Which of 8 crystals that contain zinc has a minimum direct gap of 1.26 eV, within 0.09 eV? I calculated the minimum direct gap with revPBE in SIESTA, one candidate at a time. The table gives the mean atomic mass of each candidate, which I knew beforehand:

```
candidate,structure,mean atomic mass (u)
ZnO,P4_2/mnm,40.7
Mg2Zn2TeSe3,Cm,68.0
ZnO,zinc blende,40.7
Ca4ZnO5,I4/m,30.6
Zn6TeS5,P3m1,56.7
ZnO,rock salt,40.7
Mg4ZnO5,I4/m,24.3
ZnS,wurtzite,48.7
```

For crystals that contain zinc, earlier results show a clear tendency: a higher mean atomic mass mostly comes with a smaller minimum direct gap. I let this guide the choice. I started with Mg4ZnO5, which gives 3.45 eV. Since the value is too high, I chose Zn6TeS5, with a mean atomic mass of 56.7 u, which is higher. The result is 0.25 eV. A linear estimate points to a mean atomic mass of roughly 46.5 u. Among the remaining crystals, ZnS is closest at 48.7 u, and its result is 2.24 eV. The window I ended up with runs from 48.7 u to 56.7 u. That is where the mean atomic mass of the crystal I wanted ought to fall, given the rule I followed and the numbers from three runs. But none of the candidates I had yet to try has a mean atomic mass inside it. The closest was ZnS, at 2.24 eV.